The question was what pressure brings the volume per atom of Hf3Nb3C4 (P3m1) to 13.82 Å³, give or take 0.03 Å³. I searched for the answer with MACE-MPA-0 in MACE. I can't choose the setting freely. The runs can be done at 0, 2.5, 5 and 7.5 GPa and at no other values.

Starting at 0 GPa, I got a value of 14.32 Å³. The last result was too high, and since pressure lowers the volume per atom, 2.5 GPa was the sensible next setting. That run gave 14.14 Å³. A linear estimate from the two latest runs gives about 6.9 GPa. The nearest available setting is 7.5 GPa, and there the result was 13.82 Å³. This meets the target of 13.82 Å³ within the tolerance, and I ended the search after three runs.